The question is at which share of Se replaced by S the band gap of MoTeSe (single layer) reaches 1.88 eV, within 0.02 eV. I answer it with HSE06 calculations in VASP. These values use structures that I first relax with PBEsol. The available runs cover 0, 25, 50, 75 and 100 %, with nothing in between.

The first result, at 100 %, is 1.69 eV. A value below the target came from the very first run, which used an extreme setting. Only the settings on the opposite side are left, and 75 % is tried next, giving 1.77 eV. Drawing a straight line through the last two results, I expect the target near 41 %. I run the nearest available setting, 50 %, and get 1.81 eV. The linear estimate from the last two runs puts the target at about 6 %. At 0 %, the closest setting I can use, the value is 1.95 eV. A straight line through the last two results points to about 25 %. I run 25 %, the closest setting available, and it gives 1.92 eV. Although 1.88 eV falls between the results for the neighbouring settings 25 % and 50 %, neither of them comes within the tolerance, so the search ends without a match. Of the two, 25 % comes closest with 1.92 eV, and interpolating linearly between them puts the target near 34 %.